Using Buckingham in LAMMPS 22 Jul 2025, runs at several settings of the biaxial strain in the (001) plane are made until the strain normal to the plane of TiO2 (rutile) lies within 0.10 % of -0.55 %. The available settings are limited to -1.5, -0.75, +0.75 and +1.5 %.

A first calculation at +1.5 % gives -0.94 %. The value so far is too low. Since a crystal that is stretched in a plane usually gets thinner across it, the next setting is -0.75 %, which gives 0.51 %. From a linear estimate through the last two points, the target lies at about +0.89 %. The run at the nearest available setting, +0.75 %, gives -0.48 %. With this result inside the tolerance, the search is complete after three runs.